# Finding the share of P replaced by Ge that gives TaNbP2 (Cm) a chosen distance to the site's neighbours

We want to find the share of P replaced by Ge at which TaNbP2 (Cm) has a distance to the site's neighbours of 2.514 Å, give or take 0.004 Å. To do so, we run calculations with MACE-MPA-0 in MACE 0.3.16. It helps to keep in mind that the calculations cover just 0, 5.56, 8.33 and 16.67 %, and nothing beyond these settings.

At 8.33 %, the starting point, the result is 2.575 Å. That is too high, and a single run does not show which way to move, so a second run is made at 5.56 %. It gives 2.571 Å. The last step went the right way but not far enough, so the next run is at 0 %, further on. It gives 2.515 Å. This is close enough to the target of 2.514 Å, so the search stops after three runs.